# Adjustment of pressure to reach the required maximum zone-centre phonon frequency without LO shift of CrSi2 (P6_222)

Target: a maximum zone-centre phonon frequency without LO shift of 496.2 cm⁻¹ for CrSi2 (P6_222), tolerance 0.7 cm⁻¹. Variable: pressure. Calculations: r2SCAN in VASP 6.6.1. The accessible settings are limited to 0, 1.5, 3 and 4.5 GPa.

Starting at 0 GPa, the calculation gives 491.2 cm⁻¹.

Result of the first run, made at an extreme setting: too low. This leaves settings on one side only. 1.5 GPa is run next and gives 496.3 cm⁻¹. The result meets the target of 496.2 cm⁻¹ within tolerance. The search ends after two runs.